Adjusting the biaxial strain in the (0001) plane until Ti (hcp) has the required density

Which biaxial strain in the (0001) plane puts the density of Ti (hcp) at 4.840 g/cm³, within 0.006 g/cm³? Calculations with PBEsol in the unnamed plane-wave code settle it. Runs are only available at -2.4, -1.6, -0.8 and 0 %.

A first run at 0 % gives 4.753 g/cm³. Stretching a crystal usually lowers its density. With the current value too low, that points to -1.6 %, and the run there gives 4.840 g/cm³. This is within the tolerance, and the search is done.